Setting the band gap of BeTe (zinc blende) by adjusting the shear strain ε_xy

Using the unnamed code at the PBE level, I search for the shear strain ε_xy that brings the band gap of BeTe (zinc blende) to 1.82 eV, with a tolerance of 0.01 eV. Only the settings 0, +0.29, +0.57, +0.86, +1.14, +1.43, +1.71 and +2 % could be computed, so the answer has to be chosen from among them.

My first run, at 0 %, gives 2.03 eV. I began at an extreme of the setting range and obtained a value above the target. That left settings on one side only, and I continued with +0.29 %, which yielded 2.00 eV.

From a linear estimate based on the last two runs, I expect the target near +2.03 %. I run the closest available setting, +2 %, and obtain 1.78 eV. A straight line through the last two runs reaches the target at about +1.69 %. The nearest available setting is +1.71 %, which gives 1.83 eV. This is close enough to 1.82 eV to meet the tolerance, and I stopped there.